# The pressure at which TiAl (P4/mmm) reaches a desired Drude plasma energy

To find where the Drude plasma energy of TiAl (P4/mmm) comes to 5.14 eV, within 0.01 eV, we vary the pressure and calculate each setting with PBEsol in GPAW 26.7.0. Each candidate setting must come from this list: 0, 2, 4, 6 and 8 GPa.

Starting at 0 GPa, we get 4.91 eV. No setting lies past the first one, and that first run gives a value that is too low. The search therefore turns to the remaining side and tries 4 GPa, which produces 5.04 eV. A linear estimate from the last two results points to about 7.1 GPa. We run the closest setting, 8 GPa, and get 5.14 eV. At 8 GPa, the result of 5.14 eV lies within the tolerance, and the search ends after three runs.